Which thickness of a film with (110) faces brings the density of states near the Fermi level of TiRu (CsCl type) to 0.691 states/eV per atom? We accept anything within 0.005 states/eV per atom. To find out, we run revPBE in GPAW. Before these calculations, the crystal structures had been relaxed. The method for that was PBE. There are runs at 6.5, 8.7, 10.9 and 13.1 Å. Those are the only settings we can use.

We start at 6.5 Å. The result is 0.744 states/eV per atom. With the extreme setting yielding an excessive value in the first run, the remaining candidates all lie on a single side. The subsequent calculation at 10.9 Å returns 0.691 states/eV per atom. This meets the target 0.691 states/eV per atom within the tolerance. No more runs are needed.